The question addressed here is which of 13 crystals that contain indium reaches a longitudinal speed of sound of 6.72 km/s, allowing a deviation of 0.10 km/s. Candidates were calculated singly with r2SCAN in the unnamed plane-wave code. For every candidate, the mean atomic mass is known beforehand and given below.

```
candidate           mean atomic mass (u)
InAg2Au (P-3m1)                   131.88
GaIn3P4 (Amm2)                     67.26
ScInN2 (P-3m1)                     46.95
LuGa2InO6 (P-3m1)                  52.52
In2Se3 (Immm)                      93.31
Li2In4Bi2Se3S (C2)                 96.67
Ga3InAs4 (P3m1)                    77.96
AlGa2InO6 (P-3m1)                  37.72
In4Cu4TeSe3S4 (P1)                 75.39
AlIn3N4 (P-43m)                    53.43
AlIn2BP4 (Cm)                      48.92
Al2In2As3P (Pm)                    67.42
GaIn3As2P2 (Amm2)                  78.25
```

Earlier results for crystals that contain indium show that those with a higher mean atomic mass mostly have a lower longitudinal speed of sound. This tendency guides the choice of the next candidate.

Starting with GaIn3P4, the result is 5.17 km/s. The next candidate is AlGa2InO6, selected for its lower mean atomic mass of 37.72 u, since the previous value was too low. Its result is 7.34 km/s. Linear estimate from the last two points: target at a mean atomic mass of about 46.16 u. Closest remaining candidate: ScInN2, at 46.95 u. Result: 6.66 km/s. This is the crystal that was looked for, and the search concludes after three runs.